Among 11 crystals of space group Cm that contain phosphorus, one is wanted with a density of 4.626 g/cm³, give or take 0.070 g/cm³. The density comes from PBEsol calculations in VASP, run for one candidate at a time. The table below gives the known mean atomic mass for each candidate.

```
candidate     mean atomic mass (u)
AlGaIn3AsP4                   64.0
In5As3P2                      86.1
GaB4P5                        26.8
Al6Sb3As2P                    59.0
AlB4P5                        22.5
Al5InSbAs3P2                  54.9
Al2In3Sb2P3                   73.5
Al5AsP4                       33.4
Ga4In2AsP5                    61.5
AlGa4InP6                     50.5
InB4P5                        31.3
```

The choice here is guided by earlier results for crystals of space group Cm that contain phosphorus, where a higher mean atomic mass has mostly come with a higher density.

The search starts with AlGaIn3AsP4, which gives 4.488 g/cm³. The value falls short, so the search turns to Al2In3Sb2P3, whose mean atomic mass is higher at 73.5 u. Its result is 4.590 g/cm³. The result falls within the tolerance, so this crystal is the answer and no more candidates need checking.